Setting the strain along [010] under uniaxial stress to obtain a given uniaxial stress for Pd2Pt2SiGe (Cm)

We ask at which strain along [010] under uniaxial stress the uniaxial stress of Pd2Pt2SiGe (Cm) reaches 1.2 GPa within 0.2 GPa, and answer this with PBEsol calculations in the unnamed plane-wave code. We compute this quantity only at -2.4, -1.2, +1.2 and +2.4 %.

The search begins at +2.4 %, which yields 2.3 GPa.

With the current value too high, we turn to +1.2 %, because more stretching needs more tensile stress. This run yields 1.2 GPa.

The result meets the tolerance, and no further runs are needed.